### Step by step: choosing the thickness of a film with (001) faces for a wanted band gap in BaSe (rock salt)

For BaSe (rock salt), we looked for the thickness of a film with (001) faces at which the band gap was 1.613 eV, give or take 0.010 eV. We ran PBEsol+SOC in GPAW at one setting after another. All structures had been relaxed with PBEsol before we ran the calculations described here. We restricted ourselves to 6.6, 9.8, 13.1 and 16.4 Å, because no calculations could be carried out at any other setting.

Our first run was at 16.4 Å. It gave 1.579 eV. We had started at one end of the range, and the result there was already too low. Because no setting lay further out on that side, the search could only continue in the other direction. The next run used 13.1 Å and returned 1.611 eV. That result fell within the tolerance of the target, and we ended the search after two runs.